The question to be answered is at which biaxial strain in the (001) plane the maximum zone-centre phonon frequency without LO shift of GaIn3P4 (P-4m2) reaches 342 cm⁻¹, within 1 cm⁻¹. It is answered by calculations with MACE-MPA-0+D3(BJ) in MACE 0.3.16. Only a limited set of settings is available for the calculations, namely -1.6, -0.8, 0, +0.8 and +1.6 %.

First, the calculation is carried out at 0 %. The result is 348 cm⁻¹. This is too high, and from a single run the direction of the next step cannot be known. A second run is therefore made at +1.6 %, giving 337 cm⁻¹.

If the last two points are joined by a straight line, the target is met at roughly +0.87 %. At +0.8 %, the nearest setting that can be used, the result is 342 cm⁻¹. This is within the tolerance, and the search is ended.